I want the pressure that brings the lattice parameter a of NaNb2FeO6 (P4/mmm) to 3.91 Å, within 0.01 Å, and I find it through PBE calculations in VASP. In this workflow I am limited to the settings 0, 2.5, 5 and 10 GPa.

The first run, at 0 GPa, gives 3.97 Å. So far the result has been too high. Pressure usually shortens the lattice parameters, which is why I chose 2.5 GPa for the next run. The result was 3.95 Å. The change helped but not enough. Going on to 5 GPa, I get 3.94 Å. The straight line through the last two results crosses the target at about 12.5 GPa. At the nearest setting, 10 GPa, I get 3.91 Å. The search is complete after four runs, as the result falls within the tolerance.